The aim here is to find the pressure at which AlRu2Mo (Heusler) attains a mean nearest-neighbour distance of 2.603 Å, to within 0.001 Å. The mean nearest-neighbour distance is computed with PBEsol in VASP. Calculations are available only at the following settings: 0, 3, 6 and 9 GPa.

Starting at 0 GPa, the result is 2.622 Å.

The current value is too high, and the physics offers a clear guide here: pressure usually brings the atoms closer together. Following this, the search turns to 3 GPa, where the value is 2.613 Å.

A linear estimate from the last two results places the target near 6.3 GPa. We therefore run at 6 GPa, the closest available setting, and obtain 2.603 Å.

The value falls within the tolerance, and the search stops here, having used three runs.

The table below lists every run described above, in the order in which it was carried out.

| pressure (GPa) | mean nearest-neighbour distance (Å) |
|---|---|
| 0 | 2.622 |
| 3 | 2.613 |
| 6 | 2.603 |